We want the pressure that brings the mean nearest-neighbour distance of NiIrRu2Si8 (R3m) to 2.392 Å, with a tolerance of 0.004 Å. To find it, we run calculations with PBE in the unnamed code at several settings. Keep in mind that results can be obtained for 0, 5, 10, 15 and 20 GPa only, so those are the settings we can check.

Our first try is at 0 GPa, and it comes out at 2.412 Å. The value so far is too high. Since pressure usually brings the atoms closer together, the next setting should be 5 GPa. It gives 2.389 Å. That meets the target: at 5 GPa, the value is 2.389 Å, which is close enough to 2.392 Å. The search took two runs. For the record, interpolation between the runs puts exactly 2.392 Å at roughly 4.35 GPa.